The task was to determine at which biaxial strain in the (100) plane Zn3CuSn2 (Pmm2) has a volume per atom of 18.91 Å³ to within 0.02 Å³. I answered it with PBEsol runs in GPAW. Calculations can be carried out at 0, +0.5, +1 and +1.5 % and at no other setting.

I started at 0 % and obtained 18.64 Å³. The last value was too low. Because stretching a crystal usually gives it more volume, I chose +0.5 % for the next run, and it gave 18.76 Å³. From a straight line through the last two runs I expected the target near +1.12 %. The run at +1 %, the nearest setting, gave 18.90 Å³. The result lies within the tolerance of the target, so no further runs are needed.

I summarize the runs in the table that follows, keeping the order in which they were run.

| strain (%) | volume per atom (Å³) |
|---|---|
| 0 | 18.64 |
| 0.5 | 18.76 |
| 1 | 18.90 |